### Screening crystals that contain gallium for a target band gap

There are 12 crystals that contain gallium to choose from. The aim is a band gap of 1.68 eV, within 0.06 eV. Candidates are calculated one after the other with MS2 in GPAW 26.7.0.

The following table lists the formation energy of the candidates. Each value is taken from earlier calculations.

<table>
<tr><th>candidate</th><th>structure</th><th>formation energy (eV/atom)</th></tr>
<tr><td>GaSb</td><td>wurtzite</td><td>-0.125</td></tr>
<tr><td>GaP</td><td>WC type</td><td>0.145</td></tr>
<tr><td>GaN</td><td>wurtzite</td><td>-0.444</td></tr>
<tr><td>Ga4SbAs3</td><td>P-43m</td><td>-0.265</td></tr>
<tr><td>GaAlSb2</td><td>P3m1</td><td>-0.178</td></tr>
<tr><td>ScAl2GaN4</td><td>P4mm</td><td>-1.117</td></tr>
<tr><td>Be2GaN2Cl</td><td>P-6m2</td><td>-0.493</td></tr>
<tr><td>GaP</td><td>zinc blende</td><td>-0.410</td></tr>
<tr><td>Ga3As2P</td><td>P3m1</td><td>-0.357</td></tr>
<tr><td>AlGaAg2Se4</td><td>I-4</td><td>-0.510</td></tr>
<tr><td>AlGaAg2S4</td><td>I-4</td><td>-0.653</td></tr>
<tr><td>GaInN2</td><td>P-4m2</td><td>-0.146</td></tr>
</table>

Earlier results for crystals that contain gallium show a pattern. Those with a higher formation energy mostly have a smaller band gap. This guides our choice among them.

The first candidate is Be2GaN2Cl. Its band gap comes out at 1.06 eV.

Since the result is too low, the next candidate has a lower formation energy. It is AlGaAg2S4, whose formation energy is -0.653 eV/atom. The calculation gives 1.80 eV.

A linear estimate suggests a formation energy of about -0.627 eV/atom. No remaining candidate is closer to this than AlGaAg2Se4, at -0.510 eV/atom. The calculation gives 1.12 eV.

The closest result of the search was 1.80 eV, found for AlGaAg2S4. By the guiding rule and the values obtained, the wanted formation energy lies between -0.653 eV/atom and -0.510 eV/atom. None of the untried candidates reaches that range. The search ends at this point.